This study searches 12 crystals of space group P2_1/c that contain oxygen for a formation energy of -1.67 eV/atom within 0.07 eV/atom. Each candidate is evaluated in turn with PBE+U as implemented in VASP 6.6.1.

The volume per atom of each candidate, known from earlier calculations, is listed below.

```
candidate,volume per atom (Å³)
V2Cu6O7,12.55
Mn2Fe2Sb2O9,14.25
Na3ErV2O8,14.24
Rb2KCrO3,20.65
Ca2FeB2O6,12.01
YNbMn2O6,12.48
Na3CrB2O6,11.17
Y2TiNiO6,11.47
MnS2O6,14.98
Cr2NiP2O10,11.36
NaMn3O2F6,12.36
Y2TiCoO6,11.59
```

The choice of candidates is guided by the observation, from earlier results for crystals of space group P2_1/c that contain oxygen, that a larger volume per atom tends to coincide with a higher formation energy.

The search starts with YNbMn2O6, yielding -2.85 eV/atom. With the value too low, a larger volume per atom is sought, and MnS2O6 (14.98 Å³) is selected. It returns -1.68 eV/atom. This crystal thus satisfies the target, and the search ends after two runs in total.